The question is which of 12 crystals that contain nitrogen has a minimum direct gap of 2.845 eV, within 0.100 eV. We calculate the minimum direct gap one candidate at a time, with PBE in CP2K. The crystal structures were relaxed beforehand with PBEsol.

We already know the mean atomic mass of all candidates, as follows.

<table>
<tr><th>candidate</th><th>structure</th><th>mean atomic mass (u)</th></tr>
<tr><td>Sc2GaN3</td><td>Pm</td><td>34</td></tr>
<tr><td>Sr6SiSN2</td><td>P4/mmm</td><td>61</td></tr>
<tr><td>AlIn4BN6</td><td>P3m1</td><td>48</td></tr>
<tr><td>Mg4Si2GeSnN8</td><td>P1</td><td>29</td></tr>
<tr><td>Sc2B3N5</td><td>R3m</td><td>19</td></tr>
<tr><td>Al4GaInN6</td><td>P3m1</td><td>31</td></tr>
<tr><td>ZnSiN2</td><td>R-3m</td><td>30</td></tr>
<tr><td>Y3ScSi6N8O6</td><td>Cm</td><td>29</td></tr>
<tr><td>YScAlN3</td><td>Cm</td><td>34</td></tr>
<tr><td>Si2CN4</td><td>Aea2</td><td>18</td></tr>
<tr><td>Sc5B2N7</td><td>C2/m</td><td>25</td></tr>
<tr><td>Sr2ZnN2</td><td>I4/mmm</td><td>54</td></tr>
</table>

We are guided by earlier results for crystals that contain nitrogen, in which those with a higher mean atomic mass mostly show a smaller minimum direct gap.

For Sr6SiSN2, the first candidate, the minimum direct gap is 0.231 eV. Too low. The next candidate, Sc2GaN3, has a lower mean atomic mass of 34 u and gives 2.776 eV. With this crystal the target of 2.845 eV is met, and the search ends after two runs.